The question is which of 11 crystals that contain arsenic has a band gap of 0.87 eV, within 0.08 eV. The band gap is calculated with HSE06 in VASP, one candidate at a time.

Earlier calculations supply the volume per atom of the candidates, which the table below collects.

```
candidate  structure  volume per atom (Å³)
Ga2AsP        P4/mmm                  17.9
AlAs        wurtzite                  22.9
Ga2BAs3         P3m1                  19.7
GaAlAs2        P-4m2                  22.8
GaAl3As4        Amm2                  22.9
GaAs          P4/mmm                  19.6
Al2InAs3        Imm2                  24.6
GaAl3As4        Pmm2                  22.9
InAs       rock salt                  23.1
GaAlAs2       P4/mmm                  18.6
GaAs       rock salt                  18.9
```

The choice is guided by earlier results for crystals that contain arsenic, in which the band gap is mostly larger where the volume per atom is larger.

1. First, GaAl3As4 (Amm2) is calculated, giving 1.96 eV.
2. Since the result lies above the target, the next candidate should have a smaller volume per atom. The choice is GaAs (P4/mmm) (19.6 Å³), giving 0.00 eV.
3. Since the result is too low, GaAlAs2 (P-4m2) is taken next, with its larger volume per atom of 22.8 Å³. It gives 1.87 eV.
4. Too high. Moving to a smaller volume per atom, the next candidate is Ga2BAs3 (19.7 Å³), which gives 0.78 eV.

The results so far, together with the rule that guided the search, place the volume per atom of the wanted crystal between 19.7 Å³ and 22.8 Å³, yet no untried candidate falls in that interval. The closest result, 0.78 eV, belongs to Ga2BAs3, and the search ends here after four runs.